Finding the biaxial strain in its plane that gives W2MoSe2S4 (single layer) a target minimum direct gap

Using GFN1-xTB in tblite 0.8.0, I searched for the biaxial strain in its plane that gives W2MoSe2S4 (single layer) a minimum direct gap of 1.610 eV, within 0.040 eV. My calculations cover -3, -1.5, 0, +1.5 and +3 % and nothing else.

The first run, at 0 %, gives 1.817 eV. Too high so far. Since a single run does not fix the direction, I run at +1.5 % as well and get 1.616 eV. It meets the target of 1.610 eV within the tolerance, so I made no further runs.